**Screening crystals of space group P4/mmm by elastic constant C12**

Goal: an elastic constant C12 of 172.25 GPa, within 7.00 GPa, among 14 crystals of space group P4/mmm. Method: MACE-MPA-0 in MACE 0.3.16, applied to one candidate after another.

The volume per atom of every candidate is known from earlier calculations. Here they are.

| candidate | volume per atom (Å³) |
|---|---|
| Co2NiPt | 12.314 |
| TaNbN2 | 11.042 |
| ZrCrCN | 10.664 |
| MnCo2Ni2Pt2Ru | 13.066 |
| ZnAlNi6C2 | 10.632 |
| Zr2Ta2PC2N | 12.817 |
| Sr2ZrOsO6 | 13.765 |
| KTlI2 | 40.260 |
| Mg4As2S | 22.223 |
| BaYAg2O5 | 15.095 |
| NaPbO2 | 14.144 |
| Ta5Nb2Ru7 | 16.169 |
| V13Cu3 | 13.004 |
| Hf5CrN6 | 11.293 |

Earlier results for crystals of space group P4/mmm show a trend. Those with a larger volume per atom mostly have a lower elastic constant C12. We use this to guide the choice.

1. The search begins with Ta5Nb2Ru7, which gives 134.84 GPa.
2. Too low. The next choice is MnCo2Ni2Pt2Ru, whose volume per atom is smaller, at 13.066 Å³. Its result is 170.15 GPa.

This crystal is the one sought. The search took two runs.